We are looking among 9 crystals of space group R3m for one with a density of 6.0 g/cm³, give or take 0.1 g/cm³. Candidates are calculated one by one with PBE+D3(BJ) in CP2K 2026.2.

Here is the known mean atomic mass for every candidate.

| candidate | mean atomic mass (u) |
|---|---|
| Ga2In2Sb3As | 101.16 |
| Al2SbP | 51.67 |
| GaAlP2 | 39.66 |
| GaAlSb2 | 85.06 |
| Ga3In2Bi2As3 | 108.15 |
| Ga2In5SbAs6 | 91.77 |
| HgCdTe2 | 142.05 |
| GaAlAs2 | 61.64 |
| GaInTe2 | 109.94 |

Earlier work on crystals of space group R3m gives a useful rule of thumb: higher mean atomic mass, mostly higher density. That is what steers the next pick.

The first candidate is Al2SbP, and its density comes out at 3.5 g/cm³. Since the value is too low, we try GaInTe2, which has a higher mean atomic mass of 109.94 u. Result: 5.6 g/cm³. We fell short, so the next pick has a higher mean atomic mass. That is HgCdTe2, with 142.05 u, giving 6.7 g/cm³. Summary of where the search ended: after three runs, the results and the guiding rule point to a mean atomic mass between 109.94 u and 142.05 u. None of the candidates we have not yet tried sits in that window. For reference, the nearest value we found was 5.6 g/cm³, for GaInTe2.